# Matching a wanted bulk modulus among crystals that contain titanium

Our goal is a crystal with a bulk modulus of 119 GPa, within 7 GPa, among 14 crystals that contain titanium. With MACE-MPA-0 in MACE 0.3.16, we calculate one candidate at a time until we find one. Before starting, we gather the volume per atom of each candidate from earlier calculations in the following table.

<table>
<tr><th>candidate</th><th>structure</th><th>volume per atom (Å³)</th></tr>
<tr><td>MgTi2Ga</td><td>I-4m2</td><td>17.5</td></tr>
<tr><td>TiNbC2</td><td>P-3m1</td><td>11.3</td></tr>
<tr><td>KTiPI</td><td>R3m</td><td>27.5</td></tr>
<tr><td>ZrTiV2O8</td><td>P1</td><td>11.1</td></tr>
<tr><td>ScTiFe2O6</td><td>R3</td><td>11.3</td></tr>
<tr><td>ScTiO3</td><td>R3c</td><td>11.2</td></tr>
<tr><td>Ti3Co2Ni2Si5</td><td>Pmm2</td><td>14.1</td></tr>
<tr><td>CaTiSeO2</td><td>P3m1</td><td>15.2</td></tr>
<tr><td>Ti3PdSi4</td><td>Pm</td><td>14.8</td></tr>
<tr><td>Ti3NbO8</td><td>Cm</td><td>12.8</td></tr>
<tr><td>Sc2TiSnO7</td><td>Cm</td><td>14.1</td></tr>
<tr><td>Hf2TiNiSi4</td><td>Pm</td><td>15.2</td></tr>
<tr><td>Hf2TiWN4</td><td>P2/m</td><td>10.8</td></tr>
<tr><td>Ti3NbCN3</td><td>R3m</td><td>10.0</td></tr>
</table>

For crystals that contain titanium, earlier results suggest that a larger volume per atom mostly goes with a lower bulk modulus. This trend helps us decide which candidate to try next.

Our first choice is KTiPI. Its bulk modulus is 36 GPa. That falls short of the target, so we move to MgTi2Ga, which has a smaller volume per atom of 17.5 Å³. The calculation gives 94 GPa. A straight line through the last two results puts the target at a volume per atom of about 13.2 Å³. Nearest remaining: Ti3NbO8 (12.8 Å³), which gives 150 GPa. Since we are above the target, the next candidate should have a larger volume per atom. We choose CaTiSeO2, whose volume per atom is 15.2 Å³, and get 103 GPa. Too low. A crystal with a smaller volume per atom should bring us closer, so we try Ti3Co2Ni2Si5 with 14.1 Å³, which gives 148 GPa. From the last two results, a linear estimate gives a volume per atom of roughly 14.8 Å³. Among the candidates left, Ti3PdSi4 is nearest with 14.8 Å³. The result is 123 GPa. The search among the crystals is complete, since this one meets the target of 119 GPa.